# Searching crystals that contain aluminium for a target shear modulus

Among 9 crystals that contain aluminium, one with a shear modulus of 25 GPa, within 1 GPa, is sought. Candidates are calculated one at a time with PBE+D3 in CP2K 2026.2. Earlier calculations supply the mean nearest-neighbour distance for all candidates, which are listed here.

```
candidate      structure  mean nearest-neighbour distance (Å)
GaAlN2            P4/mmm                                2.081
InAlSb2              R3m                                2.724
Al3AsP2             P3m1                                2.387
AlInAsP             P3m1                                2.488
Al3GaSb2As2           Pm                                2.532
Al2AsP               R3m                                2.399
AlIn3SbAs3          P3m1                                2.647
AlInBi2              R3m                                2.817
AlAs         zinc blende                                2.469
```

The choice rests on earlier results for crystals that contain aluminium, in which a larger mean nearest-neighbour distance mostly comes with a lower shear modulus. The first candidate is Al3AsP2, and its shear modulus comes out as 46 GPa. The result is too high. Next is AlAs, whose mean nearest-neighbour distance is larger at 2.469 Å, and it gives 41 GPa. The last two results, joined by a straight line, suggest a mean nearest-neighbour distance of about 2.731 Å. Among the remaining crystals, InAlSb2 at 2.724 Å is closest. It gives 25 GPa. This crystal is the one that was looked for, so the search ends here.